### Lattice parameter a of SiGe2C (P-6m2) as a function of pressure

For SiGe2C (P-6m2), we look for the pressure at which the lattice parameter a equals 3.6492 Å within a tolerance of 0.0005 Å. The answer is found by running r2SCAN+D3(BJ) calculations in GPAW at several settings. Runs can be carried out at 0, 0.5, 1 and 1.5 GPa and at no other settings.

A first calculation at 0 GPa returns 3.6589 Å. The result up to here was too high. Given that pressure usually shortens the lattice parameters, the appropriate next setting was 0.5 GPa, and it gave 3.6563 Å. From a straight line through the previous two points, the target should lie at about 1.87 GPa. The run at 1.5 GPa, the closest setting available, returns 3.6494 Å. As this lies within the tolerance of the target, the search ended at this point.

For reference, the following table gives each of these runs in the sequence in which they were performed.

```
pressure (GPa)   a (Å)
0               3.6589
0.5             3.6563
1.5             3.6494
```